We want the thickness of a film with (10-10) faces at which InSb (wurtzite) has a band gap of 1.213 eV, within 0.040 eV. To find it, runs are made with WC in GPAW. The calculations use structures that had previously been relaxed with PBEsol. A run may be requested at 4, 8, 11.9 and 15.9 Å, but not at any other setting.

A first calculation at 11.9 Å yields 0.624 eV. The result falls short of the target, but it does not tell us which way to go. A second run at 15.9 Å gives 0.427 eV. Going in that direction made matters worse. A run at 4 Å, on the other side, gives 1.206 eV. That is close enough to the target to count, and the search ends here.